Calculations with PET-OMAD-S in UPET are used to find at which biaxial strain in the (0001) plane the density of In2BiSb (R3m) comes to 6.50 g/cm³, within 0.01 g/cm³. Runs are possible only at -1.6, -0.8, 0, +0.8 and +1.6 %.

We start at 0 %. The result is 6.42 g/cm³. The value so far is too low. Since stretching a crystal usually lowers its density, the next setting is -0.8 %. It gives 6.50 g/cm³. That is close enough to 6.50 g/cm³. No further runs are needed.